## Target density for WSi2 (P6_222): search over the biaxial strain in the (11-20) plane

The aim is to find the biaxial strain in the (11-20) plane at which WSi2 (P6_222) has a density of 9.856 g/cm³, to within 0.030 g/cm³. Calculations use r2SCAN in VASP 6.6.1. The available settings are -2, -1, 0, +1 and +2 %. No other settings can be run.

A first calculation at +2 % yields 9.655 g/cm³. So far the value is too low. We know that stretching a crystal usually lowers its density. The search therefore moves to 0 % and obtains 9.948 g/cm³. A straight line through the last two runs reaches the target at about +0.6 %. The nearest available setting is +1 %. It gives 9.800 g/cm³. Between 0 % and +1 % there is no further setting to try. Their results enclose 9.856 g/cm³, yet neither is within the tolerance. The closer one is +1 %, at 9.800 g/cm³. A linear estimate places the target near +0.6 %.